To see where the volume per atom of Mg2TiGeO6 (R3) comes to 9.87 Å³ within 0.02 Å³, I varied the biaxial strain in the (0001) plane and calculated each case with PET-OMAD-S in UPET 0.3.1. Of all the settings, only -3, -2, -1 and 0 % are open to me for runs.

At 0 %, the first result was 10.00 Å³. The value so far was too high. Since stretching a crystal usually gives it more volume, I knew which side to go to, and the next run at -2 % gave 9.75 Å³. The last two runs, joined by a straight line, point to about -1.0 %. I went with -1 %, the closest I could do, which gave 9.88 Å³. This is close enough to 9.87 Å³, and the search ended with that run.